Identifying a crystal with the required effective hole mass from among crystals that contain silicon

The task is to find which of 12 crystals that contain silicon has an effective hole mass of 1.52 mₑ, to within 0.09 mₑ. The effective hole mass is calculated for one candidate at a time with PBEsol in ABINIT.

For each candidate, the band gap from previous calculations is tabulated below.

| candidate | structure | band gap (eV) |
|---|---|---|
| TiSi2O6 | C2 | 4.338 |
| Sr2SiO4 | I4/mmm | 4.152 |
| Al2Ga2SiO8 | C2/m | 3.332 |
| Si3Sn2C5 | R3m | 0.719 |
| ZrHfSi2O8 | I-4 | 4.362 |
| HfSiGeSnO8 | I-4m2 | 2.247 |
| Si3PbC4 | Amm2 | 0.549 |
| SiGe2SnO8 | Imm2 | 1.766 |
| Si3PbC4 | P-43m | 2.010 |
| Li2CdSiO4 | C2/m | 2.276 |
| TiSiC2 | Ima2 | 1.098 |
| Si5Sn3 | P-43m | 0.425 |

Past results for crystals that contain silicon suggest that a larger band gap mostly means a larger effective hole mass, and this is used to guide the search. The first calculation, for HfSiGeSnO8, yields 2.28 mₑ. Being too high, this points towards a smaller band gap. The candidate TiSiC2, with a band gap of 1.098 eV, gives 1.57 mₑ. The target is met by TiSiC2, at 1.57 mₑ. The search took two runs.